Among 17 films with (0001) faces, we look for one with a work function of 2.054 eV ± 0.070 eV. Candidates are calculated one by one with PBE in VASP 6.6.1. From earlier calculations, the candidates have the following mean nearest-neighbour distances:

| candidate | crystal structure | film | mean nearest-neighbour distance (Å) |
|---|---|---|---|
| FeCo2(0001) | CdI2 type | 12.3 Å | 2.49 |
| Ag3As(0001) | P6_3/mmc | 9.6 Å | 2.89 |
| In2Tl3(0001) | – | 14 Å, In at the surface | 3.43 |
| Mg3Au(0001) | P-3c1 | 4.3 Å | 2.75 |
| Hf(0001) | hcp | 22.7 Å | 3.06 |
| Mn3Sn(0001) | P6_3/mmc | 8.6 Å | 2.56 |
| VSi2(0001) | P6_422 | 10.6 Å | 2.48 |
| Cs(0001) | hcp | 17.6 Å | 5.45 |
| TaSi2(0001) | P6_422 | 6.6 Å | 2.61 |
| In(0001) | – | 14 Å, In at the surface | 3.36 |
| Zn(0001) | hcp | 12.4 Å | 2.63 |
| Fe2Ni(0001) | P-3m1 | 4.9 Å | 2.36 |
| LiHg3(0001) | P6_3/mmc | 4.8 Å | 3.01 |
| Ti(0001) | – | 9 Å, Ti at the surface | 2.74 |
| Zr(0001) | – | 8 Å, Zr at the surface | 2.99 |
| Mg3Cd(0001) | P6_3/mmc | 12.7 Å | 3.13 |
| Co(0001) | P6_3/mmc | 6.1 Å | 2.44 |

In earlier results on films with (0001) faces, the work function was mostly smaller for those with a larger mean nearest-neighbour distance. This trend guides the choice.

We begin with In2Tl3(0001). Its work function comes out as 3.738 eV. The last result is above the target, so Cs(0001) follows, whose mean nearest-neighbour distance of 5.45 Å is larger. It yields 2.069 eV. This is the crystal the search was looking for. It took two runs.